**Dependence of the band gap of KMg4As2P (P4/mmm) on pressure**

We sought the pressure at which the band gap of KMg4As2P (P4/mmm) reaches 0.870 eV within 0.020 eV, using PBEsol calculations in VASP 6.6.1. Calculations are available only at the following settings: 0, 1, 2, 3 and 4 GPa.

The first run, at 3 GPa, gives 0.771 eV. This is too low, and since the direction of change is not yet known, a second run was made at 4 GPa. It gives 0.677 eV. A linear estimate from the last two results places the target near 1.9 GPa. At the closest available setting, 2 GPa, we obtain 0.871 eV. The result is within the tolerance, so no further runs were required.